### SiS2 (Ibam): the biaxial strain in the (100) plane required for a specified minimum direct gap

Calculations with r2SCAN+rVV10 in VASP were used to establish the biaxial strain in the (100) plane at which SiS2 (Ibam) attained a minimum direct gap of 3.25 eV, with a tolerance of 0.01 eV. Prior to these calculations, the structures were relaxed with PBE+D3(BJ). The grid of settings comprised -2.4, -1.2, 0, +1.2 and +2.4 % only.

The search began at +1.2 %, where the value was 3.40 eV.

A second run was needed to determine the direction, because the value was too high. At -1.2 % it gave 3.31 eV.

A linear estimate from the last two runs placed the target near -2.8 %, so the next run was made at -2.4 %, the closest available setting. It gave 3.25 eV.

With this result inside the tolerance, the search ended.